Calculations with rigid-ion Morse in LAMMPS search 11 films with (001) faces for a surface energy of 1.41 J/m², within 0.08 J/m². One candidate is calculated at a time. Earlier calculations give the mean nearest-neighbour distance of each candidate. The table below lists them.

| candidate | crystal structure | film | mean nearest-neighbour distance (Å) |
|---|---|---|---|
| MgTiO3(001) | C2/m | 11.8 Å | 1.886 |
| BaO(001) | rock salt | 5.5 Å | 2.751 |
| Al2Si2O7(001) | C2/c | 8.8 Å | 1.606 |
| SiO2(001) | rutile | 6.7 Å | 1.630 |
| MgZr2O5(001) | Cmcm | 10.4 Å | 2.014 |
| SrO(001) | rock salt | 15.6 Å | 2.573 |
| MgSnO3(001) | C2/m | 12.0 Å | 1.976 |
| Ba2ZnO3(001) | C2/c | 18.7 Å | 2.194 |
| SiGeO4(001) | P-42_1m | 5.6 Å | 1.653 |
| Mg3Zn2O5(001) | Immm | 15.1 Å | 2.065 |
| SnO2(001) | P4_2/mnm | 4.8 Å | 1.940 |

For films with (001) faces, earlier results link a larger mean nearest-neighbour distance with a lower surface energy in most cases. The choice of the next candidate followed this rule. The search begins with Mg3Zn2O5(001), which gives 1.96 J/m². The result is above the target. So the next candidate has a larger mean nearest-neighbour distance: SrO(001), at 2.573 Å. It gives 0.59 J/m². A straight line through the last two results puts the target at a mean nearest-neighbour distance of about 2.269 Å. Of the remaining candidates, Ba2ZnO3(001) comes nearest, with 2.194 Å. It gives 0.91 J/m². Of the values computed in three runs, the one for Ba2ZnO3(001) (0.91 J/m²) came closest. By those results and the search rule, the wanted crystal should have a mean nearest-neighbour distance between 2.065 Å and 2.194 Å. No untried candidate falls there, so the search ends without a result.